Among 10 crystals that contain oxygen, the one sought has a minimum direct gap of 2.678 eV, allowing 0.100 eV. Its minimum direct gap is obtained candidate by candidate with PBEsol+D3(BJ) in SIESTA. The table lists the candidates with their known mean atomic masses.

\begin{tabular}{lrr}
\hline
candidate & structure & mean atomic mass (u) \\
\hline
Ba2PbO4 & I4/mmm & 78 \\
ZnH2SO5 & P-1 & 20 \\
Si2GeO6 & C222 & 25 \\
Ga2O3 & C2/m & 37 \\
SnO2 & P6\_222 & 50 \\
CdSnO2 & P2\_1/m & 66 \\
Zn2Al2O5 & P6\_3/mmc & 29 \\
SiO2 & P3\_121 & 20 \\
ZnO & wurtzite & 41 \\
Lu2Si2O7 & C2/m & 47 \\
\hline
\end{tabular}

In earlier results for crystals that contain oxygen, crystals whose mean atomic mass is higher mostly had a smaller minimum direct gap. The search follows this rule within the family.

SiO2 comes first. Its minimum direct gap is 6.133 eV.

Since the result exceeds the target, CdSnO2 follows, its mean atomic mass being higher at 66 u. The result is 0.983 eV.

The last two points, taken on a straight line, suggest a mean atomic mass of about 51 u. The best remaining match is SnO2, with 50 u, and its result is 1.731 eV.

Linear estimate: a mean atomic mass near 30 u. The closest remaining candidate is Zn2Al2O5, at 29 u, with a result of 2.292 eV.

Since the result falls short of the target, Si2GeO6 follows, its mean atomic mass being lower at 25 u. The result is 4.619 eV.

For a target of 2.678 eV, the results and the search rule narrow the mean atomic mass to the range from 25 u to 29 u. No remaining candidate lies in that range. The nearest value found belongs to Zn2Al2O5: 2.292 eV.